Which of 8 crystals that contain silicon reaches a transverse speed of sound of 1.969 km/s? A deviation of up to 0.070 km/s is accepted. The candidates are calculated one after the other, using PET-OMat-S in UPET 0.3.1. The mean atomic mass is available for all candidates. The table shows it.

```
candidate,structure,mean atomic mass (u)
Si20Ge2SnPb,P1,43.0
Co3PtSi4,Pm,60.5
NiPdPtSi,Pmc2_1,97.1
NbPdW2Si5,Cm,78.6
Co5Ni3SiGe3,P3m1,59.7
Fe6SiGe2,P-62m,56.5
Si5Sn2C3,Cm,41.4
ZrSiC2,P3m1,35.8
```

Guide for the search: earlier results for crystals that contain silicon. In these, the transverse speed of sound is mostly lower where the mean atomic mass is higher. The first calculation is for Si20Ge2SnPb. The result is 3.924 km/s. The value lies above the target. So the next candidate should have a higher mean atomic mass. NiPdPtSi is chosen, at 97.1 u. Its result is 1.964 km/s. The tolerance is met. This crystal is the result of the search.